**Which of the crystals that contain fluorine has the minimum direct gap we want**

Our task is to find, among 10 crystals that contain fluorine, a crystal with a minimum direct gap of 11.226 eV, within 0.300 eV. Each candidate gets its own GLLB-SC calculation in GPAW 26.7.0. Before these calculations, we relax the crystal structures with a different method, PBEsol. For each candidate, the mean atomic mass is already known. Here it is:

```
candidate,mean atomic mass (u)
CsScF4 (I-4m2),42
K2TlAgF6 (Fm-3m),50
K2GaAgF6 (Fm-3m),37
KSrCO3F (P-6m2),29
Mg3HgF8 (Pmmm),35
CdSnF6 (R-3),43
CdF2 (P6_222),50
SrF2 (fluorite),42
CaF2 (Pnma),26
LiF (rock salt),13
```

Among crystals that contain fluorine, a higher mean atomic mass mostly goes with a smaller minimum direct gap, judging by earlier results. That guides our choice here.

The first candidate is CdF2, which gives 7.629 eV. Since we're below the target, we try CsScF4, with its lower mean atomic mass of 42 u. It gives 11.217 eV. So this is the crystal we are looking for, and we stop after two runs.